The task is to find which of 11 crystals with the rock-salt structure has a band gap of 1.84 eV, within 0.20 eV. The band gap is calculated for one candidate at a time with GLLB-SC in GPAW 26.7.0. The crystal structures were relaxed beforehand with a different method, PBE.

The mean atomic mass of each candidate is already known and is listed below.

\begin{tabular}{lr}
\hline
candidate & mean atomic mass (u) \\
\hline
NaCl & 29.2 \\
SrO & 51.8 \\
LiI & 66.9 \\
PbTe & 167.4 \\
AlN & 20.5 \\
CaTe & 83.8 \\
BaSe & 108.2 \\
MgO & 20.2 \\
BaS & 84.7 \\
NaBr & 51.4 \\
AgCl & 71.7 \\
\hline
\end{tabular}

The choice of candidate follows a trend from earlier results for crystals with the rock-salt structure: where the mean atomic mass is higher, the band gap is mostly smaller.

1. For LiI, the first candidate, the result is 7.02 eV.
2. The result is too high, so the next candidate has a higher mean atomic mass: PbTe, with 167.4 u. It gives 1.57 eV.
3. With the value too low, BaSe follows, with a lower mean atomic mass of 108.2 u. It yields 4.10 eV.

The search ends without a match. Based on the results so far and the rule that guided the search, the wanted crystal should have a mean atomic mass between 108.2 u and 167.4 u, but none of the untried candidates falls in this range. The closest result came from PbTe, with 1.57 eV.